**Searching crystals that contain copper for a target density**

Using LDA in CP2K, we work through 9 crystals that contain copper, one at a time, in search of a density of 8.5 g/cm³ within 0.2 g/cm³. The table below lists the known mean atomic mass of every candidate.

```
candidate         mean atomic mass (u)
ZnCu (P4/mmm)                    64.46
Al2Cu (P4/mmm)                   39.17
CuBiSe2 (R-3m)                  107.62
K4CrCuS4 (I222)                  40.02
In2CuAg (Pmm2)                  100.26
AlCuS2 (Amm2)                    38.66
Cr2AlCuSe6 (R3)                  66.83
CuS2 (R-3m)                      42.56
GaInCu2O4 (R-3m)                 46.95
```

Earlier results establish a rule that holds for crystals that contain copper: the mean atomic mass and the density mostly rise together. This rule steers the search.

1. The first candidate is K4CrCuS4, and its density comes out as 2.8 g/cm³.
2. Since the result is too low, the next candidate has a higher mean atomic mass. We choose CuBiSe2 (107.62 u) and obtain 8.4 g/cm³.

The result matches the target within the tolerance, which identifies this crystal as the one sought.